## A target change in volume per atom sought within point defects in crystals that contain oxygen

Which of 13 point defects in crystals that contain oxygen has a change in volume per atom of −3.663 %, to within 0.100 %? Candidates are calculated one after another with SevenNet-0 in SevenNet 0.13.0. Earlier calculations provide the distance to the site's neighbours for every candidate, as given in the following table.

| candidate | crystal structure | defect | mean distance to neighbours (Å) |
|---|---|---|---|
| ScFeBi2O6 | R3 | Ti-doped, cell of 40 atoms | 2.015 |
| SnO2 | Pa-3 | Te-doped, cell of 24 atoms | 2.175 |
| Hf2SiSnO8 | I-4m2 | Ge-doped, cell of 48 atoms | 1.770 |
| HfTiSi2O8 | I-4m2 | N-doped, cell of 36 atoms | 1.725 |
| LaGdSO2 | P3m1 | 16.7% F | 2.512 |
| AlFe2O4 | spinel | Sn-doped, cell of 28 atoms | 1.996 |
| Mg3Zn5O8 | Pm | F-doped, cell of 32 atoms | 2.203 |
| MnSO4 | Cmcm | 12.5% N | 1.579 |
| TiRuO4 | Cmmm | Ta-doped, cell of 24 atoms | 2.000 |
| YScTa2O8 | P2 | N-doped, cell of 24 atoms | 1.883 |
| ScPO4 | I4_1/amd | Si-doped, cell of 36 atoms | 1.640 |
| Mg2NbAlO6 | R3 | 12.5% Au | 2.465 |
| LiTaO3 | R3c | V-doped, cell of 70 atoms | 1.940 |

The search is guided by earlier results for point defects in crystals that contain oxygen: in these, a larger distance to the site's neighbours is mostly accompanied by a larger change in volume per atom.

Mg2NbAlO6 with 12.5% Au is taken as the starting candidate, and its change in volume per atom is found to be 1.851 %.

That is too high, so the next candidate has a smaller distance to the site's neighbours: MnSO4 with 12.5% N, at 1.579 Å. It gives −3.667 %.

This is close enough to the target of −3.663 %, and the search concludes with this crystal after two runs.